**A wanted electron affinity among films with (11-20) faces that contain nitrogen**

Task: among 12 films with (11-20) faces that contain nitrogen, find one with an electron affinity of 4.155 eV, within 0.060 eV. The electron affinity is calculated one candidate at a time with PBEsol in Quantum ESPRESSO 7.5.

Candidates and their band gap, from earlier calculations:

```
candidate           crystal structure                    film  band gap (eV)
GaIn3N4(11-20)                    R3m                   8.6 Å            0.5
Al2GaN3(11-20)                  P-3m1                   8.7 Å            0.6
AlBPN(11-20)                     P3m1                   7.9 Å            1.7
Al2GaInN4(11-20)                 P3m1                   4.8 Å            1.1
In2B2P3N(11-20)                     –   7 Å, N at the surface            0.5
AlBN2(11-20)                      R3m                   4.3 Å            1.0
GaN(11-20)                       R-3m                   9.4 Å            0.6
GaBN2(11-20)                      R3m                   5.8 Å            2.1
YScAlN3(11-20)                   P3m1                   8.0 Å            0.7
Ga2PN(11-20)                      R3m                   5.3 Å            0.7
BN(11-20)                    wurtzite                   8.9 Å            3.8
Al3In2B5N10(11-20)                  –  7 Å, In at the surface            0.7
```

Among films with (11-20) faces that contain nitrogen, those with a larger band gap mostly have a smaller electron affinity, according to earlier results. The choice follows that.

Starting with YScAlN3(11-20) gives 2.521 eV. Too low. A crystal with a smaller band gap comes next: GaIn3N4(11-20), at 0.5 eV. It gives 4.760 eV. The last result is above the target, so the search moves to a larger band gap. Al2GaN3(11-20), with 0.6 eV, gives 4.131 eV. This is the crystal that was looked for.